# Searching crystals of space group R3m for a target longitudinal speed of sound

Task: among 10 crystals of space group R3m, find one whose longitudinal speed of sound is 4.57 km/s, within 0.20 km/s. Candidates are computed one after another. We use PET-OMat-S in UPET 0.3.1. The table gives the volume per atom for each candidate. These values come from earlier calculations.

| candidate | volume per atom (Å³) |
|---|---|
| Al7As3P4 | 21.97 |
| CdNiS2 | 20.43 |
| TiNbPC | 13.37 |
| Ti3Mo2C2N3 | 10.01 |
| Zn5TeSeS3 | 22.63 |
| ZnCdSe2 | 26.70 |
| V2Ir9W | 14.31 |
| GeSn4Te4S | 30.70 |
| In5As4P | 29.01 |
| Ta3Mn3Al2 | 14.63 |

Among crystals of space group R3m, a larger volume per atom mostly goes with a lower longitudinal speed of sound. Earlier results show this. We use it to pick the next candidate.

First candidate: ZnCdSe2, with a longitudinal speed of sound of 3.80 km/s. This is too low. So a crystal with a smaller volume per atom comes next. That is Zn5TeSeS3, with a volume per atom of 22.63 Å³. It gives 4.52 km/s. This crystal is the one we were looking for. The search ends.